The question is which of 9 crystals that contain caesium has a band gap of 1.665 eV, within 0.070 eV. The band gap is calculated with optB88-vdW in VASP, for one candidate at a time. Before these calculations, the structures were relaxed with r2SCAN.

The table lists each candidate with its mean atomic mass, which is already known.

```
candidate                   mean atomic mass (u)
Cs2GePbO4 (C2)                             76.21
Cs2GeF6 (Fm-3m)                            50.27
CsRbAl2Cl6 (F-43m)                         48.50
CsRbTl2Cl6 (F-43m)                         83.98
CsPbBr3 (cubic perovskite)                115.96
CsSnBr3 (cubic perovskite)                 98.27
Cs2SnCl6 (Fm-3m)                           66.36
CsRbIn2Cl6 (F-43m)                         66.07
Cs2SnPbBr6 (P4/mmm)                       107.12
```

Earlier results for crystals that contain caesium show that those with a higher mean atomic mass mostly have a smaller band gap. This guides the choice. The first candidate is Cs2GeF6. Its band gap comes out as 6.337 eV. This is too high. So the next candidate should have a higher mean atomic mass. It is CsPbBr3, with a mean atomic mass of 115.96 u. It gives 1.701 eV. The value is close enough to 1.665 eV. This crystal is therefore the answer.